At which biaxial strain in the (0001) plane does the maximum zone-centre phonon frequency without LO shift of MgZnO2 (R-3m) come to 562.0 cm⁻¹, within a tolerance of 2.0 cm⁻¹? Calculations with PBEsol, carried out in the unnamed code, are used to answer this. Runs were possible at -4.5, -3, -1.5 and 0 % only, and the discussion below is confined to these settings.

A first run is made at 0 %, yielding 533.2 cm⁻¹.

With the initial run placed at the end of the range and its result lying below the target, every remaining candidate setting lies on a single side. Of these, -1.5 % is taken next, and it gives 547.1 cm⁻¹.

The straight line defined by the last two results crosses the target at roughly -3.1 %. The run at -3 %, the nearest setting, gives 561.4 cm⁻¹.

This lies within the tolerance, and the search therefore ends after three runs.